Which of the crystals of space group C2/m that contain fluorine has the wanted lattice parameter a: work so far

Using PBE in the unnamed code, we calculate the lattice parameter a of 11 crystals of space group C2/m that contain fluorine one at a time until we find one at 11.8797 Å, within 0.0800 Å. For each candidate we already know the mean atomic mass, as shown below.

| candidate | mean atomic mass (u) |
|---|---|
| K2AuF4 | 50 |
| K2MgFeF6 | 27 |
| K2MgSnF6 | 34 |
| MnAl2FeF10 | 25 |
| Na2MnFeF6 | 27 |
| K2CuF4 | 31 |
| K2AgF4 | 37 |
| Na2CrFeF6 | 27 |
| Na2FeCoF6 | 27 |
| K2MgMnF6 | 27 |
| MnGa2FeF10 | 31 |

Among crystals of space group C2/m that contain fluorine, a higher mean atomic mass has mostly gone together with a larger lattice parameter a in earlier results. That trend helps decide which candidate to try next. We started with MnGa2FeF10, which gives 10.0670 Å. The target lies higher, so we went to a crystal with a higher mean atomic mass: K2AuF4, at 50 u, which gives 12.4707 Å. The target lies lower, so we went to a crystal with a lower mean atomic mass: K2AgF4, at 37 u, which gives 12.0509 Å. The result is above the target, which points to a crystal with a lower mean atomic mass. Next is K2MgSnF6 (34 u), giving 11.8285 Å. With this value inside the tolerance, the search is complete and this crystal is the answer.